Search over biaxial strain in the (0001) plane for a chosen band gap of ScGaCu2O4 (P-3m1)

The task is to find the biaxial strain in the (0001) plane at which the band gap of ScGaCu2O4 (P-3m1) reaches 1.117 eV, within 0.020 eV. Calculations with PBEsol in VASP answer this. Calculations are available only at -3, -1.5, 0, +1.5 and +3 %.

The starting point is 0 %. There the value is 1.048 eV. This value is too low. One run does not show which way to go. A second run is therefore made at -3 %. It gives 1.170 eV. The straight line through the last two points gives -1.7 %. The nearest possible setting is -1.5 %. There the value is 1.120 eV. The target of 1.117 eV is reached within the tolerance. The search ends after three runs.